### Selecting by longitudinal speed of sound from a set of crystals that contain niobium

Among 13 crystals that contain niobium, one with a longitudinal speed of sound of 5.873 km/s, within 0.100 km/s, is to be found. Candidates are calculated one by one with PET-OMat-S in UPET. We start from known values. The volume per atom of each candidate has been calculated before, and the table shows the results.

| candidate | volume per atom (Å³) |
|---|---|
| NbPbO3 (cubic perovskite) | 13.9 |
| TiNbSi2Ge2 (C2) | 15.4 |
| Ta3NbAsP3 (Cm) | 16.4 |
| NbMn (R-3m) | 15.0 |
| NbCo6W (P4/mmm) | 11.8 |
| HfNb4N5 (C2/m) | 11.2 |
| TaNbV2C4 (C2/m) | 10.2 |
| TaNbRh6 (P4/mmm) | 14.8 |
| HfNbN2 (P4/mmm) | 11.3 |
| Ta2Nb2WSi5 (R-3m) | 16.9 |
| NbWSi3Ge (P4mm) | 14.6 |
| NbWMoC3 (Amm2) | 10.9 |
| Nb2SiN3 (P-3m1) | 10.0 |

Earlier calculations on crystals that contain niobium show that the longitudinal speed of sound mostly decreases as the volume per atom increases. This rule, which we apply only to crystals that contain niobium, guides the choice.

Our first choice is NbPbO3, which gives 5.552 km/s.

We are below the target, so we move to NbCo6W, with a smaller volume per atom of 11.8 Å³. Its result is 5.919 km/s.

This crystal meets the requirement, and we stop here after two runs.